Target: an electron affinity of 4.76 eV for BiSbTe2Se (single layer), within 0.02 eV. Variable: biaxial strain in its plane. Method: PBE in the unnamed code. Runs are available only at -1, 0, +1 and +2 %.

The search begins at +1 %, with a result of 4.63 eV. Since the value is too low and a single run gives no direction, the next run is at -1 %. Result: 4.34 eV. By a linear estimate the target lies at about +1.9 %. The next run is at the nearest available setting, +2 %: 4.76 eV. This is within tolerance. The search ends.